Selection of a crystal by formation energy from crystals that contain zinc

Among 10 crystals that contain zinc, a crystal with a formation energy of -1.90 eV/atom, within 0.08 eV/atom, was sought. Candidates were calculated one after another with SevenNet-l3i5 in SevenNet.

The following table gives the volume per atom of the candidates, as found in earlier calculations.

| candidate | structure | volume per atom (Å³) |
|---|---|---|
| Sr2ZnReO6 | Fm-3m | 12.93 |
| TiZnO3 | R3c | 10.64 |
| ZnCu2GeTe4 | Ama2 | 28.33 |
| MgZnO2 | Pmm2 | 12.33 |
| Zn2PH | P-6m2 | 16.72 |
| Zn6Al3GaO12 | Cm | 11.07 |
| ZnCdO2 | I4_1/amd | 12.06 |
| ZnHgS2 | Cm | 23.48 |
| ZnSiO3 | Cm | 10.76 |
| Zn3TeSe2 | Imm2 | 25.50 |

The choice of candidates followed earlier results for crystals that contain zinc, in which a larger volume per atom mostly came with a higher formation energy.

First, ZnCdO2 was calculated, giving -1.12 eV/atom.

This was too high, so a crystal with a smaller volume per atom came next: TiZnO3, with 10.64 Å³. It gave -2.36 eV/atom.

A linear estimate through the last two results suggested a volume per atom near 11.17 Å³. The nearest remaining candidate, Zn6Al3GaO12 at 11.07 Å³, yielded -1.95 eV/atom.

This crystal was the one sought, and no further candidates were examined.